### Finding a crystal with a set minimum optical phonon frequency among crystals of space group R-3m

The search covers 10 crystals of space group R-3m. Target: a minimum optical phonon frequency of 67 cm⁻¹, within 3 cm⁻¹. Each candidate is calculated in turn, with LDA in CP2K. The table lists the mean nearest-neighbour distance for each candidate. The values come from earlier calculations.

| candidate | mean nearest-neighbour distance (Å) |
|---|---|
| CdPbI4 | 3.0713 |
| Ga2GeTe4 | 2.7696 |
| As2Te2S | 2.7280 |
| Sc2Se3 | 2.6106 |
| InTlS2 | 2.7481 |
| SiSn | 2.5159 |
| AgBiSe2 | 2.8214 |
| GaAgO2 | 2.0055 |
| ZnGeTe2 | 2.8536 |
| CoNiO2 | 1.8014 |

For crystals of space group R-3m, mean nearest-neighbour distance and minimum optical phonon frequency tend to move in opposite directions. Earlier results show a larger mean nearest-neighbour distance mostly paired with a lower minimum optical phonon frequency. This steers the choice.

The first candidate is InTlS2. Its minimum optical phonon frequency comes out at 49 cm⁻¹.

The result falls short of the target. So the search moves to a smaller mean nearest-neighbour distance, picking Sc2Se3 (2.6106 Å). The result is 69 cm⁻¹.

This is the crystal sought. The search ends after two runs.